Which of 10 crystals that contain niobium has a maximum zone-centre phonon frequency without LO shift of 675 cm⁻¹, within 20 cm⁻¹? Candidates are calculated one after another with r2SCAN, run in VASP.

Earlier calculations give the following values of mean nearest-neighbour distance for the candidates.

| candidate | structure | mean nearest-neighbour distance (Å) |
|---|---|---|
| NbCoSi | half-Heusler | 2.423 |
| TaNb3Sb4 | Pmm2 | 2.793 |
| NbAl6W | P4/mmm | 2.699 |
| NbP | rock salt | 2.532 |
| NbPt2 | I4/mmm | 2.749 |
| NbW | Cmmm | 2.787 |
| NbAl | Cmmm | 2.822 |
| NbW3 | Fm-3m | 2.763 |
| Nb2InC | P6_3/mmc | 2.401 |
| ScNbO4 | Cmmm | 1.997 |

Previous results for crystals that contain niobium indicate that a larger mean nearest-neighbour distance mostly comes with a lower maximum zone-centre phonon frequency without LO shift. Candidates were chosen with this in mind.

First candidate: NbCoSi. Result: 336 cm⁻¹.

To bring the result up, ScNbO4 is calculated next, with a smaller mean nearest-neighbour distance of 1.997 Å. It gives 804 cm⁻¹.

The result is too high, so a crystal with a larger mean nearest-neighbour distance is taken next: Nb2InC, with 2.401 Å. It gives 625 cm⁻¹.

Result of the search: no match. The mean nearest-neighbour distance of the wanted crystal is bounded by the results so far and by the search rule to the range from 1.997 Å to 2.401 Å. The untried candidates include no crystal in this range. The closest value, 625 cm⁻¹, was obtained for Nb2InC.